Calculations with PBE+SOC in GPAW 26.7.0 are used to determine the biaxial strain in the (10-10) plane at which the band gap of Na2BrCl (R-3m) equals 4.06 eV, within 0.01 eV. Before the values were computed, the structures were relaxed with PBE. It is assumed that runs are possible at -1, 0, +1 and +2 % and at no other settings.

A first run is made at 0 %, and a value of 4.01 eV is obtained. A value below the target is obtained, and a second point is needed to see the trend. At +2 %, the result is 3.89 eV. From a linear estimate based on the last two results, the target should be reached near -0.8 %. The run is therefore made at -1 %, the closest setting available, and 4.06 eV is obtained. This is within the tolerance, and the search is ended.